Which pressure gives BN (P6_3/mmc) a minimum optical phonon frequency of 18 cm⁻¹? A result within 1 cm⁻¹ counts as a hit. Runs are made with GFN1-xTB in tblite. Only a fixed set of settings is available. These are 0, 1, 2 and 4 GPa.

The first setting tried is 2 GPa. It yields 35 cm⁻¹. The result is above the target. We do not yet know the direction. A second run at 1 GPa gives 29 cm⁻¹. Draw a straight line through the last two results. It meets the target near −0.8 GPa. The closest setting we can use is 0 GPa, which gives 18 cm⁻¹. This value is close enough to the target. No further runs are needed.